Searching among crystals that contain molybdenum for a crystal with a chosen Fermi velocity

This search looks among 14 crystals that contain molybdenum for a Fermi velocity of 3.4 ×10⁵ m/s within 0.2 ×10⁵ m/s. Each candidate is calculated in turn with PBEsol in Quantum ESPRESSO 7.5. Before these calculations, all structures were relaxed with PBE. Known values of mean atomic mass for the candidates are collected below.

| candidate | structure | mean atomic mass (u) |
|---|---|---|
| TaMoN2 | Imm2 | 76 |
| TaWMo | Fmm2 | 154 |
| TiTaMo2 | P4/mmm | 105 |
| WMo | Cmmm | 140 |
| ZrMoN2 | R-3m | 54 |
| CoMoSi2 | P4/mmm | 53 |
| RuMoN2 | R-3m | 56 |
| NiMo2 | fluorite | 84 |
| MoSi | Cmmm | 62 |
| TaMo | Cmmm | 138 |
| MoP | WC type | 63 |
| MoN | WC type | 55 |
| RuMoN2 | P3m1 | 56 |
| TaMo | P4/nmm | 138 |

Guiding the choice is a rule from earlier results for crystals that contain molybdenum: a higher mean atomic mass mostly comes with a higher Fermi velocity. For the first candidate, WMo, the Fermi velocity comes out at 7.6 ×10⁵ m/s. Since the result is above the target, ZrMoN2 is chosen next for its lower mean atomic mass of 54 u. Its result is 4.8 ×10⁵ m/s. Since the result is too high, CoMoSi2 is chosen next for its lower mean atomic mass of 53 u, and it gives 3.5 ×10⁵ m/s. This crystal is the one that was looked for, and the search ends here.